## A target effective electron mass among crystals of space group P-42m that contain oxygen

Among 9 crystals of space group P-42m that contain oxygen, we look for one with an effective electron mass of 0.291 mₑ ± 0.020 mₑ. Candidates are calculated one by one with PBE in VASP 6.6.1.

Known band gaps of the candidates, from earlier calculations:

```json
[
  {"candidate": "Zr2HfSnO8", "band gap (eV)": 3.80},
  {"candidate": "Ba3SrSn4O12", "band gap (eV)": 0.98},
  {"candidate": "Ca2ZnCdO4", "band gap (eV)": 1.52},
  {"candidate": "CaZnCd2O4", "band gap (eV)": 0.88},
  {"candidate": "ZrHf3O8", "band gap (eV)": 4.42},
  {"candidate": "BaSr3Sn4O12", "band gap (eV)": 1.37},
  {"candidate": "NaCa2LaTi4O12", "band gap (eV)": 1.88},
  {"candidate": "NaLaTi4Pb2O12", "band gap (eV)": 1.75},
  {"candidate": "ZrHf2SnO8", "band gap (eV)": 3.82}
]
```

In earlier results for crystals of space group P-42m that contain oxygen, band gaps and effective electron masses mostly rise together. A larger band gap thus suggests a larger effective electron mass.

ZrHf3O8 is calculated first and gives 0.910 mₑ.

To lower the result, the next crystal has a smaller band gap: BaSr3Sn4O12, 1.37 eV, giving 0.280 mₑ.

This is the crystal sought, and the search stops here after two runs.